# Finding the biaxial strain in its plane that brings GeP (single layer) to a chosen electron affinity

To find where the electron affinity of GeP (single layer) comes to 4.07 eV, within 0.01 eV, we vary the biaxial strain in its plane and calculate each setting with WC in Quantum ESPRESSO. Before these calculations, LDA relaxes the crystal structures. Only the settings 0, +0.75, +1.5 and +2.25 % are available for calculation.

The search opens at 0 % with a result of 3.97 eV. The search starts at an extreme setting, and the value there is too low. That leaves only one direction to go. Setting +1.5 % comes next and yields 4.07 eV. This one is within the tolerance, and the search finishes.